### Screening point defects in crystals that contain zirconium by maximum gap near the Fermi level

I searched 10 point defects in crystals that contain zirconium for a maximum gap near the Fermi level of 3.08 eV, with a tolerance of 0.07 eV, calculating one candidate at a time with LDA in the unnamed plane-wave code. Here is the distance to the site's neighbours for each candidate, taken from earlier calculations:

```
candidate   crystal structure                                                              defect  mean distance to neighbours (Å)
Ba2ZrTiO6                P4mm                                          Sr-doped, cell of 30 atoms                            2.844
ZrSiGe2O8                C2/m                                          Bi-doped, cell of 48 atoms                            2.149
Zr2HfTiO8                 I-4                                          Bi-doped, cell of 48 atoms                            2.157
Zr2SN2               P6_3/mmc                                           P-doped, cell of 40 atoms                            2.937
ZrGeO4                   F222  N-doped, +1.5% biaxial strain in the (110) plane, cell of 30 atoms                            1.997
ZrO2                 P4_2/nmc                                           N-doped, cell of 24 atoms                            2.430
ZrHfSi2O8               I-4m2                                          Ga-doped, cell of 48 atoms                            1.789
ZrHfO4                  P-4m2                                                             6.25% N                            2.426
ZrTiO4                  I-4m2   Ta-doped, −1% biaxial strain in the (001) plane, cell of 30 atoms                            1.973
ZrTi2Pb3O9                 Cm                                           F-doped, cell of 30 atoms                            2.196
```

In earlier results for point defects in crystals that contain zirconium, the ones with a larger distance to the site's neighbours mostly had a smaller maximum gap near the Fermi level, which is what I used here.

I began with N-doped ZrO2. Its maximum gap near the Fermi level comes out at 2.81 eV.

To bring the value up, ZrHfO4 with 6.25% N is chosen for its smaller distance to the site's neighbours (2.426 Å). Result: 3.05 eV.

So this is the crystal I was looking for.